Tuning the volume per atom of BaSb2 (P2_1/m) by biaxial strain in the (001) plane

This search varies the biaxial strain in the (001) plane for BaSb2 (P2_1/m). The target is a volume per atom of 36.797 Å³, give or take 0.070 Å³. The calculations use PET-OMat-S in UPET 0.3.1. Runs are possible only at -1.5, 0, +1.5 and +3 %.

We start at 0 %. The result is 36.407 Å³. So far the result is too low. Since stretching a crystal usually gives it more volume, the next run uses +3 %. The result is 36.990 Å³.

A linear estimate from the last two runs points to about +2.0 %. We run at +1.5 %, the closest setting available. The result is 36.651 Å³. Between +1.5 % and +3 % the result passes the target of 36.797 Å³. Still, neither setting comes within the tolerance. We report +1.5 %, with 36.651 Å³, as the closest. The target would be reached at about +2.1 % on a straight line between them.